## A target maximum atomic spin moment among crystals that contain manganese

I look for a maximum atomic spin moment of 4.5 μB, within 0.1 μB, among 8 crystals that contain manganese. The calculations are done with WC in SIESTA, one crystal at a time. The table below lists the mean nearest-neighbour distance of every candidate, taken from earlier calculations.

```
candidate     structure  mean nearest-neighbour distance (Å)
MnS                R-3m                               2.5312
Mg2Mn2Te3Se        P3m1                               2.8496
MnZn3        Cu3Au type                               2.6437
Mn2Cd2O7          Fd-3m                               1.9255
Mn3Cd2O8           C2/m                               1.9287
Mn4ZnO8            R-3m                               1.9336
MnPd          CsCl type                               2.6543
CaLa2MnO6           R-3                               2.0313
```

Among crystals that contain manganese, a larger mean nearest-neighbour distance has mostly gone with a larger maximum atomic spin moment in earlier results, so I let that steer the search.

To begin, I calculate Mn4ZnO8 and obtain a maximum atomic spin moment of 3.2 μB. Since the value lies below the target, I choose a crystal with a larger mean nearest-neighbour distance. This is MnS (2.5312 Å), which gives 4.1 μB. A straight line through the last two results puts the target at a mean nearest-neighbour distance of about 2.7968 Å. Of the crystals left, Mg2Mn2Te3Se comes nearest, at 2.8496 Å, and it gives 4.5 μB. This is close enough to the target of 4.5 μB, so I stop here with this crystal after three runs.